The thickness of a film with (10-10) faces is sought at which CuSn (NiAs type) has a density of states near the Fermi level of 0.419 states/eV per atom, to within 0.004 states/eV per atom. The density of states near the Fermi level is calculated with LDA using VASP 6.6.1. Runs can be performed at 3.5, 7.1, 10.6 and 14.1 Å, and at no other setting.

A first calculation at 10.6 Å gives 0.467 states/eV per atom.

This is above the target, and a single run does not show which way to go, so a second run is made at 3.5 Å. It gives 0.504 states/eV per atom.

The step went the wrong way, so the search turns to 14.1 Å, on the opposite side. The result is 0.421 states/eV per atom.

This meets the target within the tolerance. In total, three runs were needed.